### Li3Al2Bi2 (C2/m): reaching a target volume per atom by varying the biaxial strain in the (010) plane

This entry searches for the biaxial strain in the (010) plane at which Li3Al2Bi2 (C2/m) has a volume per atom of 22.369 Å³, within 0.050 Å³. All runs use PBEsol in VASP 6.6.1. Runs are available only at -1, 0, +1 and +2 %.

The first run is at 0 %. It gives 22.733 Å³.

Current value: too high. It is known that stretching a crystal usually gives it more volume. That points to -1 %, which gives 22.390 Å³.

This is within the tolerance. The search ends.